Tuning the gap between filled and empty levels of SiGeO4 (C2) by share of O replaced by N

At which share of O replaced by N does SiGeO4 (C2) have a gap between filled and empty levels of 0.9 eV? Tolerance 0.1 eV. Runs use PBE+D3(BJ) in VASP. Crystal structures: relaxed with PBE first. The values here were calculated on those. We can compute at 0, 4.17, 6.25 and 12.5 % and at no other settings.

At 0 % the value is 3.7 eV. The first run used the setting at one end of the range. Its value was too high. Only settings on one side are left, so 6.25 % is next. It gives 1.1 eV. Step helped, but too small. Continued to 12.5 %. Value: 0.9 eV. That is within the tolerance. We stop here.